At which biaxial strain in the (0001) plane does Hf2Se3S (P3m1) have a band gap of 1.05 eV, within 0.03 eV? This is determined with r2SCAN+rVV10 calculations in VASP. Permitted settings for the runs are -2, -1, 0, +1 and +2 %. Intermediate values are not available.

The first run, at 0 %, gives 0.78 eV.

This is too low, and one run does not show which direction raises it. A second run at -2 % gives 0.45 eV.

A straight-line estimate gives about +1.6 %. The nearest setting, +2 %, yields 1.04 eV.

With this result inside the tolerance, the search ends. It took three runs.